We ask at which biaxial strain in the (001) plane the maximum atomic spin moment of Nb2CrWN4 (Amm2) reaches 1.45 μB, within 0.02 μB. PBEsol calculations in GPAW answer this. Calculations are available only at -2, -1, 0, +1 and +2 %.

The first run, at 0 %, gives 1.36 μB.

The value lies below the target. A second run, at +2 %, gives 1.55 μB and shows the direction.

A straight line through the last two runs reaches the target at about +0.9 %. The nearest available setting is +1 %. It gives 1.44 μB.

The result lies within the tolerance. The search ends after three runs.